For BaNi2As2 (I4/mmm), the pressure is varied until the mean nearest-neighbour distance lies within 0.01 Å of 2.52 Å. The mean nearest-neighbour distance at each setting is calculated with MACE-MPA-0 in MACE 0.3.16. Runs are available only at 0, 4, 8 and 16 GPa.

The search starts at 16 GPa, where the value is 2.50 Å. The current value is too low, and pressure usually brings the atoms closer together. This points to 4 GPa as the next setting. It gives 2.54 Å. A straight line through the last two runs reaches the target at about 10.0 GPa. The nearest available setting, 8 GPa, gives 2.52 Å. This is within the tolerance, and the search ends.